The aim is the strain along [1-100] under uniaxial stress at which MgTe (wurtzite) has a band gap of 2.278 eV, to within 0.005 eV. Calculations use PBEsol in VASP 6.6.1. Runs are restricted to 0, +1, +2 and +3 %, and the search is confined to these settings.

The search begins at 0 %, with a result of 2.387 eV. The opening run, at the extreme setting, gave a value above the target. That leaves settings on a single side, and +1 % came next, with a result of 2.354 eV. The last two runs, joined by a straight line, point to about +3.3 %. At +3 %, the nearest available setting, the result is 2.277 eV. Since the result is within the tolerance, the search ends.

For reference, the runs described so far are listed below in the order of their execution.

```
strain (%)  band gap (eV)
0                   2.387
1                   2.354
3                   2.277
```